A crystal with the chosen maximum zone-centre phonon frequency without LO shift among crystals that contain lutetium

Of 12 crystals that contain lutetium, I want the one whose maximum zone-centre phonon frequency without LO shift is 659.06 cm⁻¹, within 20.00 cm⁻¹. Calculations with MACE-MPA-0 in MACE are done for one candidate at a time.

Earlier calculations already give the mean nearest-neighbour distance for every candidate. These values are collected in the following table.

```
candidate           mean nearest-neighbour distance (Å)
LuSc2BiO6 (R32)                                  2.1285
Lu2ZnS4 (spinel)                                 2.4777
LuScS3 (R-3c)                                    2.4792
LaLu3Y2O9 (Cm)                                   2.2294
Lu2ZnO4 (I4/mmm)                                 1.9898
Lu3YNi4Sb4 (P-43m)                               2.7121
LuGaO3 (Imm2)                                    2.0137
LuScTa2O8 (P2)                                   1.9738
LuYAl2O6 (Pm)                                    1.9393
LuTiN2 (P4/mmm)                                  2.2419
LaLuGa2O6 (P4/mmm)                               2.0833
LaLu2YO6 (P4/mmm)                                2.2704
```

The choice is guided by earlier results for crystals that contain lutetium. In these, crystals with a larger mean nearest-neighbour distance mostly have a lower maximum zone-centre phonon frequency without LO shift.

LuScTa2O8 is calculated first and gives 795.59 cm⁻¹.

Too high, so I pick LuSc2BiO6, whose mean nearest-neighbour distance is larger at 2.1285 Å. Its result is 651.47 cm⁻¹.

That matches the target of 659.06 cm⁻¹, and the search stops after two runs.